**Selection among crystals that contain titanium by formation energy**

The target is a formation energy of −0.7909 eV/atom, within 0.1000 eV/atom. The candidates are 10 crystals that contain titanium. One candidate at a time is calculated with PBEsol in VASP.

Earlier calculations provide the mean nearest-neighbour distance for all candidates. The table gives them.

```json
[
  {"candidate": "ZrTiPb2O6", "structure": "P4mm", "mean nearest-neighbour distance (Å)": 2.0384},
  {"candidate": "Ti6TaNbSi8", "structure": "Cmmm", "mean nearest-neighbour distance (Å)": 2.5865},
  {"candidate": "BaSr2TiWO8", "structure": "R3m", "mean nearest-neighbour distance (Å)": 1.9533},
  {"candidate": "HfTi3O8", "structure": "C2/m", "mean nearest-neighbour distance (Å)": 1.9584},
  {"candidate": "Hf3TiC3N", "structure": "R3m", "mean nearest-neighbour distance (Å)": 2.2340},
  {"candidate": "Ti2NbCN2", "structure": "Imm2", "mean nearest-neighbour distance (Å)": 2.1135},
  {"candidate": "ZrTi3O8", "structure": "Immm", "mean nearest-neighbour distance (Å)": 1.9585},
  {"candidate": "TiTaMo4", "structure": "Cmmm", "mean nearest-neighbour distance (Å)": 2.6999},
  {"candidate": "Hf2TiC3", "structure": "I4/mmm", "mean nearest-neighbour distance (Å)": 2.2083},
  {"candidate": "ZrTiCo2Sb2", "structure": "P-4m2", "mean nearest-neighbour distance (Å)": 2.5582}
]
```

This search draws on earlier results for crystals that contain titanium. In those, the formation energy was mostly higher when the mean nearest-neighbour distance was larger. The next candidate is chosen accordingly.

1. First, BaSr2TiWO8 is calculated. It gives −2.8797 eV/atom.
2. This is below the target. The next candidate should have a larger mean nearest-neighbour distance. The choice is ZrTiCo2Sb2 (2.5582 Å), which gives −0.7540 eV/atom.

This crystal is the one that was looked for.